# Reaching a set minimum direct gap in Ga3InO6 (Cm) by varying the strain along [100] under uniaxial stress

Goal: find the strain along [100] under uniaxial stress at which Ga3InO6 (Cm) has a minimum direct gap of 1.599 eV (±0.004 eV). All runs used PBEsol in GPAW 26.7.0. The structures were relaxed with PBE beforehand. Runs are only available at -3, -2, -1 and 0 %.

At -2 % the result is 1.660 eV. Too high. With one point the direction is unclear, so a second run at 0 % gives 1.597 eV. Close enough to 1.599 eV, so that ends the search after two runs. Interpolated, the exact value 1.599 eV falls at about -0.06 %.